Which of 9 crystals of space group Pm has a band gap of 0.54 eV, within 0.04 eV? To find out, we calculate the band gap with SCAN in GPAW 26.7.0 for one candidate after another. The crystal structures were relaxed beforehand with a different method, r2SCAN+D3(BJ). For all candidates the mean atomic mass is already known. It is listed here.

```
candidate,mean atomic mass (u)
W4Se3S5,94.4
GeSnSe2S2,68.9
GaIn3Te4,115.6
Mo4Te5Se3,104.9
Ga2In6Te3Se5,100.4
GaIn3Se4,91.3
W3MoTe6Se2,130.9
Re4Te5Se3,135.0
Mo2SeS3,61.2
```

Earlier results for crystals of space group Pm show that those with a higher mean atomic mass mostly have a smaller band gap. This guides the choice of the next candidate.

The first candidate is Mo4Te5Se3, whose band gap comes out at 0.00 eV. The value lies below the target. The next candidate, GeSnSe2S2, has a lower mean atomic mass of 68.9 u and yields 0.52 eV. That matches the target of 0.54 eV, so this crystal is the one sought.